### The pressure at which NbS (NiAs type) attains a given density

The question is at which pressure the density of NbS (NiAs type) reaches 6.85 g/cm³, within 0.02 g/cm³. Calculations with HSE06 in the unnamed code provide the answer. Only the settings 0, 2.5, 5 and 7.5 GPa can be examined, as the runs are restricted to these values.

At 0 GPa, the initial run yields 6.80 g/cm³. It is known that pressure raises the density. As the result so far was too low, the search continued with 5 GPa, yielding 6.97 g/cm³. Drawing a straight line through the last two points suggests a setting of about 1.5 GPa. The calculation at 2.5 GPa, the nearest possible value, gives 6.88 g/cm³. Between 0 GPa and 2.5 GPa, two adjacent settings among those available, the result passes through the target of 6.85 g/cm³ without either one falling within the tolerance. Of these, 2.5 GPa is closer, at 6.88 g/cm³, and linear interpolation suggests the target would be met at about 1.6 GPa.